Which share of Br replaced by Cl gives PbBr2 (single layer) the wanted ionisation energy

Target: an ionisation energy of 7.247 eV ± 0.010 eV for PbBr2 (single layer), by adjusting the share of Br replaced by Cl. Calculations: PBEsol, PySCF. Before these calculations, all structures had been relaxed with PBE. The calculations can be run at 0, 33.3, 50, 83.3 and 100 % and at no other settings.

At 100 %, the calculation gives 7.433 eV. 50 % is tried next and gives 7.297 eV. It was the only direction left, because the first run used an extreme setting and its value was too high. A linear estimate from the last two points puts the target near 32 %. We run at 33.3 %, the closest setting, and get 7.253 eV. This is within the tolerance, so the search ends.